## Search over biaxial strain in the (0001) plane for a set minimum direct gap in BN (P6_3/mmc)

The question is at what biaxial strain in the (0001) plane the minimum direct gap of BN (P6_3/mmc) reaches 3.56 eV, to within 0.01 eV. It is answered by calculations with rev-vdW-DF2 in VASP 6.6.1. Only -0.5, 0, +0.5 and +1 % are on offer as run settings.

Starting at +0.5 %, the result is 3.48 eV.

The result falls short of the target, but one run alone says nothing about the direction, so -0.5 % is tried next and gives 3.56 eV. Inside the tolerance, so no further runs are needed. Two runs in all.